## A target maximum zone-centre phonon frequency without LO shift among crystals of space group C2/m that contain oxygen

Among 12 crystals of space group C2/m that contain oxygen, the aim is to find one with a maximum zone-centre phonon frequency without LO shift of 437.67 cm⁻¹, within 10.00 cm⁻¹. The maximum zone-centre phonon frequency without LO shift is calculated with MACE-MPA-0 in MACE 0.3.16, one candidate at a time. For each candidate, earlier calculations provide the bulk modulus. They are summarised below.

```json
[
  {"candidate": "Ti3Pb2O8", "bulk modulus (GPa)": 97.09},
  {"candidate": "La2YCu3O6", "bulk modulus (GPa)": 104.28},
  {"candidate": "In3Ag5O4", "bulk modulus (GPa)": 32.46},
  {"candidate": "LaNbPb2O6", "bulk modulus (GPa)": 97.08},
  {"candidate": "AlGa2Cu3O6", "bulk modulus (GPa)": 142.11},
  {"candidate": "Mg4ZrSiO8", "bulk modulus (GPa)": 142.74},
  {"candidate": "Sr4NbRhO8", "bulk modulus (GPa)": 117.37},
  {"candidate": "Zr2TiSiO8", "bulk modulus (GPa)": 212.14},
  {"candidate": "Bi4SbIO4", "bulk modulus (GPa)": 49.53},
  {"candidate": "LaTaPb2O6", "bulk modulus (GPa)": 104.58},
  {"candidate": "Li3V2SbO6", "bulk modulus (GPa)": 96.17},
  {"candidate": "ZrV3O8", "bulk modulus (GPa)": 211.54}
]
```

Earlier results for crystals of space group C2/m that contain oxygen show that a higher bulk modulus mostly goes with a higher maximum zone-centre phonon frequency without LO shift. This trend guides the choice of candidates.

The calculation begins with LaNbPb2O6 and yields 695.84 cm⁻¹. Too high a value calls for a lower bulk modulus. The candidate Bi4SbIO4, with 49.53 GPa, is calculated next and gives 434.73 cm⁻¹. This is the crystal that was looked for. No further candidate needs to be examined.